# Finding the share of Ti replaced by Sn that gives HfTi3O8 (Immm) its wanted density

The task: find the share of Ti replaced by Sn that gives HfTi3O8 (Immm) a density of 5.64 g/cm³, within 0.08 g/cm³. We use PBE in Quantum ESPRESSO 7.5. Only the settings 0, 33.3, 66.7 and 100 % are available for a run, and the search stays within them.

The first run, at 100 %, gives 7.23 g/cm³. The search starts at the end of the available range, but the value there is too high. As a result, every remaining candidate lies on one side, and 66.7 % comes next. It yields 6.73 g/cm³. Still not far enough, so the search moves further to 0 %, which gives 5.59 g/cm³. That is close enough to the target of 5.64 g/cm³, and the search ends here.